Sought is the one among 9 crystals of space group P-4m2 that contain arsenic whose formation energy equals −0.365 eV/atom within 0.004 eV/atom. Each candidate is calculated in turn with PET-MAD-S 1.6+D3(BJ) using UPET.

From earlier calculations, the mean nearest-neighbour distance of every candidate is already known, as listed below.

```
candidate  mean nearest-neighbour distance (Å)
Ga2SbAs                                 2.5155
Li2Zn2AsP                               2.4786
Al2SbAs                                 2.5260
GaIn2As2P                               2.5099
In2AsP                                  2.5730
In4SbAsP2                               2.6042
GaInAs2                                 2.5058
GaIn5As6                                2.5894
In2SbAs                                 2.6921
```

For crystals of space group P-4m2 that contain arsenic, earlier results point to a trend: a larger mean nearest-neighbour distance mostly comes with a higher formation energy. The choice of candidates follows it.

The search begins with Li2Zn2AsP, which gives −0.666 eV/atom. This is too low, so a crystal with a larger mean nearest-neighbour distance comes next: In4SbAsP2, whose mean nearest-neighbour distance is 2.6042 Å. It gives −0.294 eV/atom. The last two results, joined by a straight line, point to a mean nearest-neighbour distance of about 2.5802 Å. Taking In2AsP (2.5730 Å), the closest remaining, gives −0.361 eV/atom. Since the result falls within the tolerance of the target, this crystal is the answer and the search ends.